Using UPET 0.3.1 with PET-OMAD-S, a series of runs is made to locate the share of In replaced by Al at which the bulk modulus of In8Sb3As2P3 (Pm) matches 64.8 GPa to within 0.6 GPa. Calculations can be run only at the following settings: 12.5, 62.5, 87.5 and 100 %.

The search begins at 12.5 %, where the value is 53.0 GPa. The first run was made at one end of the range of settings, and its value came out too low. Only settings on one side of it therefore remain, so 62.5 % was run next, giving 58.7 GPa. Still short of the target, though heading the right way, so the next run goes on to 100 %. The result is 64.6 GPa. The result is within tolerance, which concludes the search.

For reference, the runs are summarised below in the sequence in which they were made.

```
share replaced (%)  bulk modulus (GPa)
12.5                              53.0
62.5                              58.7
100                               64.6
```